Which of 13 crystals that contain zinc has a band gap of 0.5 eV, within 0.1 eV? We calculate the band gap for one candidate at a time, with LDA in PySCF. A separate method, r2SCAN, was used earlier to relax the crystal structures. One property is known from the start: the mean atomic mass. The table lists it for every candidate.

| candidate | structure | mean atomic mass (u) |
|---|---|---|
| ZnS | wurtzite | 48.72 |
| Zn2TeSe | P3m1 | 84.33 |
| LiZnAs | half-Heusler | 49.08 |
| ZnS | rock salt | 48.72 |
| ZnSiP2 | P-4m2 | 38.85 |
| ZnAlNO | Pmc2_1 | 30.59 |
| ZnSnSb2 | I-42d | 106.90 |
| Ca2ZnO3 | P-3m1 | 32.26 |
| ZnS | P6_3mc | 48.72 |
| ZnO | CsCl type | 40.69 |
| ZnSnN2 | Pna2_1 | 53.03 |
| ZnTe | wurtzite | 96.49 |
| ZnSnN2 | P3m1 | 53.03 |

A rule of thumb guides the next pick. In earlier results for crystals that contain zinc, those with a higher mean atomic mass mostly have a smaller band gap.

ZnS (P6_3mc) comes first. It gives 1.9 eV. To bring the value down, we need a higher mean atomic mass. Zn2TeSe has 84.33 u and gives 0.3 eV. That falls short. Next is ZnSnN2 (P3m1), whose mean atomic mass is lower at 53.03 u. The calculation yields 0.0 eV. The rule of thumb fails for ZnSnN2 (P3m1). Its result lies further off. Clearly the mean atomic mass is not the only factor, so the search goes on. To bring the value up, we need a lower mean atomic mass. LiZnAs has 49.08 u and gives 0.5 eV. So the search has found its crystal. It took four runs.